Here we look for the share of Br replaced by Cl at which the mean nearest-neighbour distance of Na3LiBr4 (P-43m) equals 2.5653 Å, within 0.0050 Å, based on PBE calculations in VASP. Runs are available only at the following settings: 0, 25, 50, 75 and 100 %.

The first calculation is done at 0 % and comes out at 2.6907 Å.

Since the first value, taken at one end of the available settings, was too high, the remaining candidates all lie on a single side. Next comes 25 %, and it gives 2.5996 Å.

Going the same way a bit further, the run at 50 % gives 2.5775 Å.

A straight line through the last two runs reaches the target at about 64 %. The nearest available setting is 75 %, which gives 2.5505 Å.

No setting meets the tolerance. The target of 2.5653 Å lies between the results for 50 % and 75 %, but neither is close enough. The closest is 50 %, with 2.5775 Å. A straight line between the two results reaches 2.5653 Å at about 61 %.